Goal: find, among 14 crystals of space group R3m that contain selenium, a crystal whose minimum direct gap is 1.707 eV give or take 0.060 eV. Method: HSE06@PBE, code: GPAW, one crystal per run. The crystal structures were relaxed beforehand with r2SCAN+D3(BJ), not with the method used for these values.

Each candidate's mean atomic mass is known in advance and given below.

<table>
<tr><th>candidate</th><th>mean atomic mass (u)</th></tr>
<tr><td>Al2SeS</td><td>41.25</td></tr>
<tr><td>HgSnSe2</td><td>119.31</td></tr>
<tr><td>InSbSe3</td><td>94.70</td></tr>
<tr><td>InSe</td><td>96.90</td></tr>
<tr><td>Ga2SeS</td><td>62.62</td></tr>
<tr><td>W4Se7S</td><td>110.02</td></tr>
<tr><td>GaSe</td><td>74.35</td></tr>
<tr><td>Mo4Se7S</td><td>80.72</td></tr>
<tr><td>MoTeSe</td><td>100.84</td></tr>
<tr><td>HfSeS</td><td>96.51</td></tr>
<tr><td>MoSe2</td><td>84.63</td></tr>
<tr><td>HgPbSe2</td><td>141.43</td></tr>
<tr><td>Bi2Sb2Te5Se</td><td>137.85</td></tr>
<tr><td>In2TeSe</td><td>109.05</td></tr>
</table>

For crystals of space group R3m that contain selenium, earlier results show a minimum direct gap that is mostly smaller where the mean atomic mass is higher. We let this guide which candidate to try. We begin with InSe and obtain 0.996 eV. Too low. The next candidate is GaSe, with a lower mean atomic mass of 74.35 u, and it gives 1.688 eV. This is within the tolerance, so the search ends with this crystal after two runs.